### Searching films with (11-20) faces for a given ionisation energy

The search covers 8 films with (11-20) faces. Target: an ionisation energy of 5.922 eV, within 0.040 eV. Each candidate is calculated in turn, with r2SCAN+D3(BJ) in the unnamed plane-wave code. All crystal structures come from an earlier relaxation with PBE.

The table lists the band gap for each candidate. The values come from earlier calculations.

| candidate | crystal structure | film | band gap (eV) |
|---|---|---|---|
| In4CdAs4S(11-20) | R3m | 6.5 Å | 1.0 |
| Ga4SbAsP2(11-20) | R3m | 10.2 Å | 0.9 |
| Zn2Cd2Te3Se(11-20) | R3m | 11.1 Å | 1.7 |
| AlGaIn2N4(11-20) | P3m1 | 5.1 Å | 0.9 |
| Zn3CdO4(11-20) | P3m1 | 6.7 Å | 1.4 |
| GaInAsN(11-20) | R3m | 3.7 Å | 1.5 |
| GdYSb2(11-20) | R-3m | 4.4 Å | 0.7 |
| ZnHg4S5(11-20) | R3m | 4.2 Å | 1.7 |

The choice is guided by earlier results for films with (11-20) faces. There, a larger band gap usually means a higher ionisation energy.

First up: GdYSb2(11-20), with a calculated ionisation energy of 4.512 eV. That is too low. The next candidate has a larger band gap: ZnHg4S5(11-20), at 1.7 eV. It gives 5.945 eV. This is the crystal that was looked for. The search took two runs.